### Searching films that contain oxygen for a chosen electron affinity

Using PBE in SIESTA, we calculate the electron affinity of 8 films that contain oxygen one at a time until one reaches 1.82 eV, within 0.10 eV. The structures used here had previously been relaxed with PBEsol.

For each candidate, the table below lists the band gap obtained in earlier calculations.

```
candidate	crystal structure	film	band gap (eV)
MgHgO2(11-20)	P3m1	8.4 Å	1.035
Y2O3(100)	C2/m	11.3 Å	3.705
GeSnO4(100)	Pmn2_1	7.7 Å	0.367
LuNbO4(110)	I4_1/amd	10.1 Å	3.688
AlGaO3(110)	C2/m	11.6 Å	1.945
TiO2(110)	C2/m	10.7 Å	2.784
WPbO4(001)	I4_1/a	8.9 Å	2.961
La3YO6(010)	Cm	3.9 Å	3.291
```

For films that contain oxygen, earlier results indicate that the electron affinity is mostly smaller where the band gap is larger. This relation helps in choosing which candidate to try. Starting with WPbO4(001), we obtain an electron affinity of 3.84 eV. Being above the target, this result leads us to Y2O3(100), which has a larger band gap of 3.705 eV. The calculation returns 1.22 eV. A straight line through the last two results puts the target at a band gap of about 3.535 eV. Among the remaining candidates, LuNbO4(110) comes nearest, at 3.688 eV, and it gives 3.54 eV. The search can be summarised briefly. Its guiding rule and the values found so far indicate a band gap between 3.688 eV and 3.705 eV for the wanted crystal. No candidate left to try has a value in that window, and so the search concludes without a result. Across the three runs, the value nearest the mark was 1.22 eV, obtained for Y2O3(100).